We search 15 crystals of space group R3m for a minimum direct gap of 1.91 eV, allowing 0.06 eV. The candidates are calculated one after another with PBE+D3(BJ), using VASP 6.6.1. For each candidate the volume per atom is already known from earlier calculations:

| candidate | volume per atom (Å³) |
|---|---|
| CdZnS2 | 22.22 |
| AlGaO3 | 10.38 |
| Bi2Sb2Se3S3 | 25.91 |
| Zn2TeSe | 25.40 |
| BeGeS3 | 18.58 |
| In2PBr | 32.17 |
| WS2 | 17.36 |
| ZnCdSe2 | 25.60 |
| InBi2SbSe6 | 26.89 |
| In2BrN | 23.76 |
| LuAgH2F2 | 14.05 |
| LiInNF | 12.78 |
| AlInPCl | 22.77 |
| InSb3S6 | 23.22 |
| WO2 | 11.57 |

Among crystals of space group R3m, a larger volume per atom mostly goes with a smaller minimum direct gap, according to earlier results. We use this to choose the next candidate. First, AlInPCl is calculated. The result is 1.37 eV. The value falls short of the target, which points to a crystal with a smaller volume per atom. WS2 has 17.36 Å³, and its calculation gives 1.93 eV. Since this result lies within the tolerance, this crystal is the one sought.